Which crystal, of 14 crystals of space group Pm-3m, reaches a volume per atom of 24.803 Å³, within 0.900 Å³? Candidates are calculated singly with PET-OMat-S in UPET.

Known mean atomic mass of the candidates:

```
candidate    mean atomic mass (u)
Fe4N                        47.48
ZnCo3N                      51.24
Zr3HfN4                     63.52
GaW3N                      127.05
Lu4Se3S                    121.11
Mg3H3N                      12.85
LiNi3C                      39.01
Sr7CaTi8O24                 35.51
Mn3PdN                      57.05
SiBi7                      186.37
Ba4Te3S                    120.52
Al3InP4                     39.96
Sc4CN3                      29.23
V4CN3                       32.23
```

For crystals of space group Pm-3m, earlier results link a higher mean atomic mass to a larger volume per atom in most cases, which helps pick the next candidate.

1. The first candidate is Sc4CN3, with a volume per atom of 11.842 Å³.
2. The last result is too low. A higher mean atomic mass points to Ba4Te3S (120.52 u), which gives 42.118 Å³.
3. A straight line through the last two results puts the target at a mean atomic mass of about 68.31 u. Zr3HfN4 comes nearest among those left, at 63.52 u, and gives 12.010 Å³.

The search stops here. Judging by the results and the rule that guided the search, a crystal with 24.803 Å³ should have a mean atomic mass from 63.52 u to 120.52 u. No candidate still untried has a mean atomic mass in that window. The closest was Zr3HfN4, with 12.010 Å³.